Finding the share of Tl replaced by Zn that gives YTl (CsCl type) a chosen lattice parameter c

For YTl (CsCl type), the share of Tl replaced by Zn is sought at which the lattice parameter c comes to 6.326 Å (within 0.020 Å). The runs use PBEsol in VASP. The accessible settings are limited to 0, 33.3, 66.7 and 100 %.

Starting at 0 %, the result is 6.475 Å. An extreme setting was tried first, and its value is too high. The search therefore moves to the remaining side, starting with 33.3 %, which yields 6.377 Å. Since the last step fell short, the search goes on to 66.7 %, which gives 6.267 Å. Result: no setting qualifies. The neighbours 33.3 % and 66.7 % bracket 6.326 Å without reaching the tolerance. 33.3 % is nearer, with 6.377 Å. On a straight line between them, 6.326 Å is reached at about 49 %.